# Locating a specified elastic constant C11 among crystals of space group Fm-3m

Candidates: 15 crystals of space group Fm-3m. The elastic constant C11 of each is calculated in turn with PBEsol in VASP until one reaches 358.26 GPa within 10.00 GPa.

For each candidate, formation energy is already available from earlier calculations:

| candidate | formation energy (eV/atom) |
|---|---|
| Cs2PtCl6 | −1.3433 |
| Ba2TiTaO6 | −3.1527 |
| SrMgTi2O6 | −2.9506 |
| K2NbBiO6 | −1.9145 |
| Sr2YFeO6 | −2.5673 |
| NbVAg2O6 | −1.7128 |
| SrHf2CdO6 | −2.8974 |
| Rb2AgBiCl6 | −1.3329 |
| Hg3Bi | 0.0625 |
| Cs2GeCl6 | −1.4925 |
| Cs2LiAlH6 | −0.2736 |
| Cs2NaBiCl6 | −1.6560 |
| LuScAl2O6 | −3.1332 |
| Sr2FeH6 | −0.5792 |
| Ba2YNbO6 | −3.2128 |

For crystals of space group Fm-3m, earlier results show that those with a higher formation energy mostly have a lower elastic constant C11. The next candidate is chosen on this basis.

The first candidate is Cs2LiAlH6, with an elastic constant C11 of 28.92 GPa.

To raise the value, a crystal with a lower formation energy is taken: Sr2YFeO6, at −2.5673 eV/atom. Its result is 281.42 GPa.

Since the value falls short of the target, LuScAl2O6 is chosen next for its lower formation energy of −3.1332 eV/atom. Result: 424.54 GPa.

By a linear estimate from the last two results, the target lies at a formation energy near −2.8711 eV/atom. SrHf2CdO6, at −2.8974 eV/atom, is the closest remaining candidate and gives 368.05 GPa.

The target of 358.26 GPa is met by this crystal, and the search stops here.